Using the unnamed code with PBEsol, we screen 10 tellurium-doped crystals that contain selenium one by one for a gap between filled and empty levels of 0.4 eV within 0.1 eV. The distance to the site's neighbours of each candidate is known from earlier calculations, as listed below.

| candidate | crystal structure | defect | mean distance to neighbours (Å) |
|---|---|---|---|
| ScZrAgSe4 | Imma | Te-doped, cell of 56 atoms | 2.8176 |
| MgCdSeS | Pmm2 | Te-doped, cell of 32 atoms | 2.7433 |
| Cd3SeS2 | Cm | Te-doped, cell of 36 atoms | 2.7552 |
| ThSeO | P4/nmm | Te-doped, cell of 24 atoms | 3.2884 |
| InCuSe2 | I-42d | Te-doped, cell of 32 atoms | 2.8520 |
| NaCrSe2 | R-3m | Te-doped, cell of 28 atoms | 2.6772 |
| HfSe2 | – | Te-doped, sheet, cell of 48 atoms | 2.8737 |
| CdHg2Se2S | Cmc2_1 | Te-doped, cell of 36 atoms | 2.7673 |
| K3NaSe2O8 | P-3m1 | Te-doped, cell of 42 atoms | 1.8240 |
| Mg2ZnSe2S | Cmc2_1 | Te-doped, cell of 48 atoms | 2.7079 |

The choice is guided by earlier results for tellurium-doped crystals that contain selenium: those with a larger distance to the site's neighbours mostly have a smaller gap between filled and empty levels.

The calculation begins with Te-doped Mg2ZnSe2S and yields 2.3 eV. Since the value lies above the target, we turn to Te-doped ThSeO, whose distance to the site's neighbours is larger at 3.2884 Å. It gives 0.5 eV. After two runs, Te-doped ThSeO gives 0.5 eV and meets the target.